The mean nearest-neighbour distance of NaLaZr2O6 (I-42m) should come to 2.1939 Å (tolerance 0.0010 Å). The biaxial strain in the (001) plane is varied, and each setting is calculated with PBE in GPAW. We can set up runs at -2, -1, 0, +1 and +2 % and at no other setting.

The first setting tried is 0 %, which gives 2.1900 Å.

So far the value is too low. Known from physics: stretching a crystal usually moves its atoms apart. Next run uses +1 % and gives 2.1935 Å. This meets the target of 2.1939 Å. Search ends.